Which of 14 lead-doped crystals has a substitution energy of 8.4 eV, within 0.3 eV? To find out, we calculate the substitution energy of one candidate after another with PBEsol in VASP 6.6.1. For each candidate, the distance to the site's neighbours is already known from previous calculations. The values are:

```
candidate  crystal structure                                                                defect  mean distance to neighbours (Å)
AlBN2                  P-4m2                                            Pb-doped, cell of 32 atoms                            2.145
Al2GaAsP2               P3m1                                            Pb-doped, cell of 24 atoms                            2.667
LaZnAgAs2               P3m1                                            Pb-doped, cell of 30 atoms                            2.867
LaBiO3                   R3c                                            Pb-doped, cell of 30 atoms                            2.388
Ga4In3P7                  Cm                                            Pb-doped, cell of 28 atoms                            2.670
Sr2SnS4                 Ama2                                            Pb-doped, cell of 28 atoms                            2.506
Lu2O3                  P-3m1  Pb-doped, −1.5% biaxial strain in the (0001) plane, cell of 30 atoms                            2.429
InAlSb2                  R3m                                            Pb-doped, cell of 28 atoms                            2.964
Al3Ag                   Cmmm                                            Pb-doped, cell of 32 atoms                            2.988
Cs3Sb2Cl9               P321                                            Pb-doped, cell of 28 atoms                            2.761
ZrHfCN                   R3m                                            Pb-doped, cell of 28 atoms                            2.472
CdAuSn2                P-3m1                                            Pb-doped, cell of 36 atoms                            3.128
YCuO2                   R-3m                                            Pb-doped, cell of 28 atoms                            2.338
AlIn4P5                  R3m                                            Pb-doped, cell of 30 atoms                            2.680
```

The choice of candidates is guided by earlier results for lead-doped crystals, in which a larger distance to the site's neighbours mostly came with a lower substitution energy. The search begins with Pb-doped Sr2SnS4. Its calculated substitution energy is 1.3 eV. The result lies below the target. We therefore move to a smaller distance to the site's neighbours and calculate Pb-doped AlBN2 (2.145 Å), which yields 8.5 eV. The search is complete after two runs, with this crystal as the result.